The search covers 11 crystals of space group Amm2, looking for a Fermi velocity of 4.04 ×10⁵ m/s within 0.30 ×10⁵ m/s, and each candidate is calculated individually with PBE in VASP 6.6.1. The geometries used here come from an earlier relaxation with PBEsol. For all candidates the mean atomic mass is known in advance, as shown in the following table.

| candidate | mean atomic mass (u) |
|---|---|
| NbMnC2 | 43.0 |
| InPdSn | 113.3 |
| Ca2GaSn | 67.1 |
| InCuSn | 99.0 |
| SrZrSi2 | 58.8 |
| VMnC2 | 32.5 |
| MnCrC2 | 32.7 |
| CaZrSi2 | 46.9 |
| InAgSn | 113.8 |
| Sc2SiGe | 47.7 |
| TaMnC2 | 65.0 |

Earlier results for crystals of space group Amm2 show that those with a higher mean atomic mass mostly have a higher Fermi velocity, which helps guide the choice of the next candidate.

For the first candidate, InCuSn, the calculated Fermi velocity is 11.06 ×10⁵ m/s.

That is too high, so the next candidate should have a mean atomic mass that is lower: VMnC2, with 32.5 u. It gives 2.93 ×10⁵ m/s.

A linear estimate from the last two results points to a mean atomic mass of roughly 41.6 u. The nearest remaining crystal is NbMnC2 (43.0 u), and its result is 3.63 ×10⁵ m/s.

The last two results, joined by a straight line, suggest a mean atomic mass of about 49.2 u. That makes Sc2SiGe the next choice, with 47.7 u, and it returns 4.42 ×10⁵ m/s.

The result is too high, so a crystal whose mean atomic mass is lower comes next. That is CaZrSi2 (46.9 u), which gives 4.11 ×10⁵ m/s.

This is the one we were after, which ends the search after five runs.